## Searching among crystals of the NiAs type for a chosen lattice parameter a

Which of 12 crystals of the NiAs type has a lattice parameter a of 3.9524 Å, within 0.0400 Å? To answer this, the lattice parameter a of one candidate after another is calculated with LAK in VASP. For all candidates, the mean atomic mass is known in advance, as shown below.

```
candidate,mean atomic mass (u)
NiSb,90.2
SiSn,73.4
ZrS,61.6
ZrTe,109.4
MoC,54.0
CoB,34.9
MoN,55.0
ZrSe,85.1
VN,32.5
GaN,41.9
MoP,63.5
ZrN,52.6
```

In earlier results for crystals of the NiAs type, candidates with a higher mean atomic mass have mostly had a larger lattice parameter a. This is used here to narrow the choice.

Starting with CoB, we obtain 3.1737 Å.

Since the last result is too low, SiSn is chosen next for its higher mean atomic mass of 73.4 u. The calculation gives 3.9734 Å.

Its result matches the target of 3.9524 Å within the tolerance, so the search stops after two runs with this crystal.